Choosing the pressure that gives Ge2SeS (Pmn2_1) a wanted band gap

At which pressure does the band gap of Ge2SeS (Pmn2_1) come to 1.003 eV, within 0.020 eV? This is answered with calculations in the unnamed plane-wave code, using rVV10. Calculations are available only at 0, 1.5, 3 and 4.5 GPa.

At 4.5 GPa, the first run gives 0.620 eV.

The first run was made at a setting at one end of the range, and its value was too low, so only settings on one side remain. The next run therefore uses 3 GPa, which gives 0.733 eV.

A straight line through the last two runs reaches the target at about −0.6 GPa. The nearest available setting is 0 GPa. It gives 1.016 eV.

That meets the target of 1.003 eV. No further runs are needed.